## Selecting one of the crystals that contain oxygen by its refractive index

Among 11 crystals that contain oxygen, we look for one with a refractive index of 2.166 within 0.030. The refractive index is calculated for one candidate at a time with PBE in Quantum ESPRESSO. All crystal structures had previously been relaxed using PBEsol.

The band gap of each candidate is known from earlier calculations. The values are listed below.

```
candidate  structure  band gap (eV)
RbNbO3          Amm2            2.2
Ba2ZrHfO6      Fm-3m            3.5
AlAgO2      P6_3/mmc            1.6
SrCaTi2O6      I-42m            2.3
AlAsO4           I-4            4.5
SrNb2O6       P4/mmm            1.6
LiTaO3           R3c            3.8
ZrGeO4          Cmmm            1.5
LaAlO3        I4/mcm            3.6
GaCuO2      P6_3/mmc            1.0
KAlMo2O8       P-3m1            4.0
```

Earlier results are available for crystals that contain oxygen. They show that the refractive index mostly falls as the band gap rises, so a larger band gap points to a lower refractive index. This guides the selection. For KAlMo2O8, the first candidate, the refractive index is 1.753. The result is below the target. A smaller band gap is chosen next: SrCaTi2O6, with 2.3 eV, which gives 2.496. A linear estimate gives a band gap of about 3.1 eV. Among the remaining candidates, Ba2ZrHfO6 comes closest at 3.5 eV. It gives 2.175. This crystal is the one that was sought. Its value matches the target of 2.166 within the tolerance.